**Memo: biaxial strain in the (001) plane needed to reach a target minimum direct gap for Ga2CdO4 (spinel)**

Target: a minimum direct gap of 1.806 eV for Ga2CdO4 (spinel), within 0.005 eV. The setting varied is biaxial strain in the (001) plane, and the minimum direct gap is calculated with PBEsol using the unnamed plane-wave code. Only the following settings can be checked: -1, -0.5, 0, +0.5 and +1 %.

The first run, at 0 %, gives 1.825 eV. That is too high, and one run does not show which way to go. A second run at +0.5 % gives 1.804 eV. Since this is within tolerance, the search ends after two runs. For reference, interpolation gives about +0.452 % as the setting for exactly 1.806 eV.